I looked for the thickness of a film with (110) faces at which the density of states near the Fermi level of MgAu (CsCl type) reaches 0.331 states/eV per atom, within 0.004 states/eV per atom, by calculating it with PBEsol in GPAW. Only 6.9, 11.5, 16.1 and 20.8 Å can be used as settings.

Starting at 6.9 Å, I obtain 0.413 states/eV per atom. First run: an extreme setting, and the value is too high. There is nothing further out in that direction, so the search moves the other way. 16.1 Å gives 0.321 states/eV per atom.

With the target between the values at 6.9 Å and 16.1 Å, I chose 11.5 Å, which lies between these settings, and obtained 0.332 states/eV per atom. That is close enough to the target of 0.331 states/eV per atom, and no further runs were needed.